The task is to tune the pressure for Hf2Ti2VN5 (I4/mmm) until its lattice parameter a is 3.0376 Å, give or take 0.0020 Å. Each run is a PBEsol calculation in VASP. The setting is limited to a fixed set. It can take 0, 4, 8 and 16 GPa, and nothing in between.

We start at 16 GPa. The result is 3.0128 Å.

We try 8 GPa next, because the value is too low and pressure usually shortens the lattice parameters. The run gives 3.0362 Å. The tolerance is met, and no further run is needed.